At which pressure does the mean nearest-neighbour distance of Ti3SnPb2O9 (P4/mmm) come to 2.1027 Å, within 0.0010 Å? We settle this by calculations with PBEsol in VASP. Calculations are available only at the following settings: 0, 2, 4 and 6 GPa.

Starting at 6 GPa, the result is 2.0960 Å. The value so far is too low. Since pressure usually brings the atoms closer together, the next setting to try is 2 GPa, which gives 2.1095 Å.

Following a straight line through the previous two results leads to about 4.0 GPa, so the next run is at 4 GPa. It gives 2.1026 Å. This is within the tolerance, so the search ends here after three runs.